Searching crystals that contain tantalum for a chosen formation energy

Using r2SCAN in VASP 6.6.1, we calculate the formation energy of 11 crystals that contain tantalum one at a time until one reaches -0.685 eV/atom, within 0.090 eV/atom. We already know the mean nearest-neighbour distance of each candidate from previous calculations. The values are as follows.

```
candidate              mean nearest-neighbour distance (Å)
Ti6TaNbSi8 (Pmm2)                                     2.60
TaNb2N3 (P-6m2)                                       2.23
TaPt4Ge (P-6m2)                                       2.61
Ti2TaW3 (P3m1)                                        2.74
TaNbC2 (P-3m1)                                        2.14
NaTaSO2 (P4/mmm)                                      2.23
TaRuSb (half-Heusler)                                 2.67
ScTaGa2Pt2 (Pmc2_1)                                   2.59
YTaGe2 (Pmc2_1)                                       2.69
TaWSiC (Pmm2)                                         2.31
TaInO4 (Cmmm)                                         2.01
```

Among crystals that contain tantalum, a larger mean nearest-neighbour distance mostly goes with a higher formation energy, according to earlier results. This guides our next pick. We start with TaInO4, whose formation energy comes out at -2.605 eV/atom. Too low. A larger mean nearest-neighbour distance should help, so we try Ti6TaNbSi8 (2.60 Å) and get -0.467 eV/atom. The last two results, on a straight line, place the target at a mean nearest-neighbour distance near 2.54 Å. ScTaGa2Pt2 lies closest with 2.59 Å and gives -0.799 eV/atom. After three runs, we stop the search. The rule and the results point to a mean nearest-neighbour distance between 2.59 Å and 2.60 Å, and no candidate we have not yet tried lies in that window. ScTaGa2Pt2 comes closest, with -0.799 eV/atom.